The aim is to find, among 16 crystals of three elements, one whose minimum direct gap equals 4.924 eV within 0.100 eV. Candidates are calculated one at a time with HSE06@PBE, using GPAW. The crystal structures had been relaxed with r2SCAN before these calculations.

The candidates and their known mean atomic mass are as follows.

| candidate | mean atomic mass (u) |
|---|---|
| ZnCd3S4 (Pm) | 66.36 |
| SnSeS (I2_12_12_1) | 76.58 |
| In2BN3 (P6_3mc) | 47.08 |
| NaLiO2 (P6_3/mmc) | 15.48 |
| Ca2SiO4 (P6_3mc) | 24.61 |
| Mg7HgTe8 (Pm) | 86.97 |
| HfSn3O8 (I-42m) | 55.22 |
| Ag3AsO3 (R3c) | 63.79 |
| WPb3O6 (Fm-3m) | 90.14 |
| KTaO3 (cubic perovskite) | 53.61 |
| Y2Mg3P4 (P-43m) | 41.62 |
| YAlO3 (P6_3/mmc) | 32.78 |
| NbAsO4 (P-1) | 38.64 |
| Cd4HgTe5 (I-4) | 128.82 |
| Ge4Se7S (C2) | 72.95 |
| Sr2SnO4 (I4/mmm) | 51.14 |

Earlier results for crystals of three elements link a higher mean atomic mass to a smaller minimum direct gap in most cases, and the candidates are chosen accordingly. As the first candidate, WPb3O6 has a minimum direct gap of 1.398 eV. To raise the result, we select Ca2SiO4, with a lower mean atomic mass of 24.61 u. Its value is 4.897 eV. It is the crystal that was looked for, and the search ends here.